Calculations with LAK, carried out in VASP for one candidate after another, are used to find which of 15 crystals of 5 elements has an effective electron mass of 0.693 mₑ within 0.080 mₑ. The structures used here are those obtained from a preceding relaxation with r2SCAN. The table that follows lists the band gap of each candidate, taken from earlier calculations.

```
candidate	structure	band gap (eV)
CdHg3Pb2Te4Se2	Cm	0.916
BaSrZrTiO6	Pm	3.031
MgCd4HgSe4S2	Cm	1.443
YScTaNbO8	P2	4.269
MgCd4HgSeS5	Cm	1.738
BaSrHfTiO6	Pmmm	2.985
Mg3ScAl3In2O12	Cm	4.018
SnP2H5CI3	Amm2	1.509
BaSrZrTiO6	Pmmm	2.907
CsK3P2O6F2	Pmn2_1	4.887
Cd3HgPb2Te4Se2	Cm	1.257
CsKPO3F	Pnma	5.305
Mg3Sc2Al3InO12	Cm	4.640
Bi2Sb2Te4SeS	Cm	0.765
ZrSi2Ge4SnO16	Cm	3.165
```

Within crystals of 5 elements, earlier results show the effective electron mass mostly rising as the band gap does, so that a larger band gap points to a larger effective electron mass. This guides the selection. For Cd3HgPb2Te4Se2, the first candidate, the calculation gives 0.288 mₑ. With the last value too low, MgCd4HgSeS5 is taken next, as its band gap (1.738 eV) is larger. The calculation yields 0.180 mₑ. With MgCd4HgSeS5, the result departs from the target rather than approaching it. This shows that the band gap is not all that matters, and the search continues. Since the value falls short of the target, the search moves to BaSrZrTiO6 (Pmmm), whose band gap of 2.907 eV is larger. Its result is 0.685 mₑ. Since this falls within the tolerance, the search is complete and this crystal is the answer.